**Finding the biaxial strain in the (0001) plane at which LaLuO3 (P3m1) reaches a given volume per atom**

For LaLuO3 (P3m1), the biaxial strain in the (0001) plane was sought at which the volume per atom equalled 14.355 Å³ to within 0.030 Å³. The runs used r2SCAN in VASP 6.6.1. Runs were possible only at the following settings: -2, -1, 0, +1 and +2 %.

The search began at -1 %, which gave 14.479 Å³.

The run left the value too high. As stretching a crystal usually gives it more volume, the setting was moved to -2 %, and the result was 14.348 Å³.

This value was accepted as within the tolerance, which ended the search.